We ask at which biaxial strain in the (001) plane the in-plane stress of Si4SnC5 (I-4m2) reaches -3.2 GPa within 0.6 GPa, and answer this with PBE calculations in SIESTA 5.4.2. We compute this quantity only at -1.5, -0.75, +0.75 and +1.5 %.

The first run, at +0.75 %, gives 2.7 GPa. With the current value too high, we turn to -0.75 %, because more stretching needs more tensile stress. This run yields -2.9 GPa. The result meets the tolerance, and no further runs are needed.